Screening crystals that contain silver by effective electron mass

The question is which of 8 crystals that contain silver has an effective electron mass of 0.8 mₑ, within 0.1 mₑ. We calculate the effective electron mass one candidate at a time, with r2SCAN+rVV10 in VASP 6.6.1. For the structures themselves we relied on a previous relaxation with PBEsol. The table below gives the band gap of the candidates, as found in earlier calculations.

```
candidate           band gap (eV)
AlGaAg2Te4 (I-4)            1.135
AgInTe2 (I-42d)             0.525
In2Ag2GeS6 (Cc)             1.198
MgAg2C2O6 (R-3)             1.869
Ag2GeS3 (Cc)                0.672
AlInAg2Te4 (I-4)            1.050
Li3Mg2AgC4O12 (P1)          3.479
LiMg2Ag3C4O12 (P1)          2.248
```

Earlier results for crystals that contain silver show that those with a larger band gap mostly have a larger effective electron mass, and this guides the choice. We start with In2Ag2GeS6, which gives 0.2 mₑ. The result falls short of the target. Next comes LiMg2Ag3C4O12, with a larger band gap of 2.248 eV, and it gives 0.7 mₑ. That matches the target of 0.8 mₑ, so this crystal is the one sought.